The task was to find which of 11 crystals that contain gallium has a band gap of 2.2 eV, within 0.1 eV. The band gap was calculated for one candidate at a time with PBEsol in CP2K 2026.2. The crystal structures had been relaxed with PBE beforehand. The mean atomic mass was known for each candidate in advance:

<table>
<tr><th>candidate</th><th>structure</th><th>mean atomic mass (u)</th></tr>
<tr><td>YSc2AlGaInN6</td><td>C2</td><td>39.5</td></tr>
<tr><td>La3Mg3Ga2Tl</td><td>P-6</td><td>92.6</td></tr>
<tr><td>La3GaBr3</td><td>Pm-3m</td><td>103.7</td></tr>
<tr><td>Al3GaPN3</td><td>P3m1</td><td>28.0</td></tr>
<tr><td>Ga2O3</td><td>R-3c</td><td>37.5</td></tr>
<tr><td>Y2AlGa2N5</td><td>I4mm</td><td>41.4</td></tr>
<tr><td>GaAlAs2</td><td>Pmn2_1</td><td>61.6</td></tr>
<tr><td>AlGaBN3</td><td>P3m1</td><td>24.9</td></tr>
<tr><td>KZn2Ga2</td><td>P4/nmm</td><td>61.9</td></tr>
<tr><td>GaInO3</td><td>P6_3/mmc</td><td>46.5</td></tr>
<tr><td>La3Mg3GaTl2</td><td>P-6</td><td>107.6</td></tr>
</table>

Among crystals that contain gallium, earlier data showed mean atomic mass and band gap mostly moving in opposite directions: a higher mean atomic mass usually meant a smaller band gap. Candidates were picked accordingly.

1. La3Mg3GaTl2 was calculated first. Its band gap came out at 0.0 eV.
2. Too low. The next candidate, GaInO3, had a lower mean atomic mass (46.5 u) and gave 1.1 eV.
3. Since the value fell short of the target, AlGaBN3 was chosen for its lower mean atomic mass of 24.9 u. The result was 3.1 eV.
4. A linear estimate from the last two results placed the target near a mean atomic mass of 34.6 u. The closest remaining candidate, Ga2O3 at 37.5 u, returned 2.1 eV.

The requirement was met, and no further crystals were examined.